Worked example: the pressure at which SrSiSb (R3) reaches a given lattice parameter a

For SrSiSb (R3) we seek the pressure that brings its lattice parameter a to 10.36 Å, allowing a tolerance of 0.01 Å. The calculations are run with PET-MAD-S 1.6 in UPET. Only the settings 0, 0.5, 1 and 1.5 GPa can be computed. Intermediate values are not available.

Starting at 1 GPa, the result is 10.28 Å. Our value is too low at this stage. Since pressure usually shortens the lattice parameters, the next setting to try is 0 GPa, and it gives 10.36 Å. That result is close enough to the target of 10.36 Å, and the search ends after two runs.